I wanted to know at which thickness of a film with (11-20) faces the surface energy of ScAlN2 (P3m1) reaches 1.55 J/m², within 0.01 J/m². I answered this with calculations using PBEsol in Quantum ESPRESSO 7.5. Calculations are possible at 5, 6.7, 8.3 and 10 Å only, and at no other setting.

My first run was at 6.7 Å, and the result is 1.61 J/m².
This is above the target. To learn which way to go, I made a second run at 5 Å and obtained 1.74 J/m².
The last step went the wrong way, so I ran 10 Å, on the other side. It gives 1.55 J/m².
I accepted this value, since it lies within the tolerance, and made no further runs.